This search covers 14 crystals of space group Immm. We seek a density of states near the Fermi level of 1.01 states/eV per atom within 0.03 states/eV per atom. Each candidate is calculated in turn with r2SCAN in the unnamed code.

Earlier calculations give the mean nearest-neighbour distance of each candidate:

```
candidate	mean nearest-neighbour distance (Å)
LaCr2B6	1.99
HfTa2C3	2.25
NiRh2	2.58
ZrNbSi2	2.65
HfSi2	2.68
Lu2AlSi2	2.63
VPt2	2.69
Cu2Ru	2.48
Ti2CrN3	2.08
NbCu2	2.61
YCr2B6	1.93
MoB4	1.86
Nb2CoSi2	2.40
Ta2VC3	2.17
```

This trend holds for crystals of space group Immm in earlier results: a larger mean nearest-neighbour distance mostly means a higher density of states near the Fermi level. It guides the next choice.

For LaCr2B6, the first candidate, the density of states near the Fermi level is 0.42 states/eV per atom. Since the value is too low, we try Cu2Ru. Its mean nearest-neighbour distance of 2.48 Å is larger. The result is 0.99 states/eV per atom. This is the crystal sought. In total, two runs were made.